### Locating the pressure at which Na8Ti3SnO12 (C2) attains a given minimum direct gap

Using the unnamed code with PBEsol, we determine the pressure at which the minimum direct gap of Na8Ti3SnO12 (C2) comes to 3.175 eV, allowing a tolerance of 0.010 eV. Runs are limited to 0, 2, 4 and 8 GPa, and no intermediate settings are available.

We begin at 0 GPa, which gives 2.978 eV. A value that is too low at the outermost setting leaves only one direction for the search. The next run therefore used 4 GPa, and the value obtained was 3.084 eV. Drawing a straight line through the two most recent points gives about 7.4 GPa for the target. The closest setting we can use is 8 GPa, and it yields 3.172 eV. This agrees with the target of 3.175 eV within the tolerance, and the search ends after three runs.